## Setting the pressure so that PbSb2O6 (P-31m) has the required lattice parameter a

Problem: at which pressure does the lattice parameter a of PbSb2O6 (P-31m) reach 5.2819 Å, to within 0.0020 Å? This is answered by calculations with PBEsol in GPAW 26.7.0. We may carry out runs at 0, 2.5, 5 and 7.5 GPa and at no intermediate or additional settings.

A first calculation at 7.5 GPa yields 5.2680 Å. The value so far is too low. Since pressure usually shortens the lattice parameters, the next setting to try is 2.5 GPa, which gives 5.2971 Å. A straight line through the last two runs reaches the target at about 5.1 GPa. The nearest available setting is 5 GPa, which gives 5.2813 Å. That is close enough to the target, so we stop here.